**On the share of Ga replaced by Al required for a prescribed mean nearest-neighbour distance of GaAs (zinc blende)**

For GaAs (zinc blende), the share of Ga replaced by Al is sought at which the mean nearest-neighbour distance comes to 2.4802 Å, with a tolerance of 0.0005 Å. The runs are PBEsol calculations performed in CP2K. Only the settings 0, 25, 50, 75 and 100 % are accessible to the calculations.

The initial run is made at 100 % and yields 2.4813 Å. The search began at an extreme of the available settings. The value obtained there was too high, which leaves only settings on one side. Of these, 50 % is taken next and gives 2.4764 Å. Since the results at 50 % and 100 % bracket the target, an intermediate setting, 75 %, is chosen next. The value there is 2.4789 Å. Between 75 % and 100 %, two neighbouring settings, the result passes through the target value of 2.4802 Å, yet neither setting gives a result within the tolerance. 100 % is the closer of the two, with 2.4813 Å. By linear interpolation, the target would be reached at about 89 %.